To find the thickness of a film with (10-10) faces that gives AlSb (wurtzite) a band gap of 2.44 eV within 0.05 eV, I ran HSE06@PBE calculations in GPAW 26.7.0. Before these calculations, the structures were relaxed with PBE, a different method. We can only run the calculations at 3.8, 7.6, 11.4 and 15.2 Å.

Starting at 15.2 Å gives 1.54 eV.

With the first run at the limit of the range giving a value that was too low, every remaining setting lies on one side of it. Next in line was 7.6 Å, which gave 1.69 eV.

Since the last step helped but not enough, the next setting is 3.8 Å, which gives 2.47 eV.

That is close enough to 2.44 eV, so no further runs are needed.